The question here is at which biaxial strain in the (001) plane the volume per atom of NiPtSi2 (Pm) reaches 13.685 Å³, within 0.010 Å³. Calculations with SevenNet-l3i5 in SevenNet answer it. Keep in mind that we can only run the calculations at -1.6, -0.8, 0, +0.8 and +1.6 %, so the answer has to be one of those settings.

Starting at +1.6 %, the value is 13.820 Å³. The current result is too high, and stretching a crystal usually gives it more volume. Putting those two together, the next setting to try was 0 %. It gave 13.682 Å³. Since this is within the tolerance, the search is finished, with two runs in total. An interpolation between the runs puts exactly 13.685 Å³ at about +0.035 %.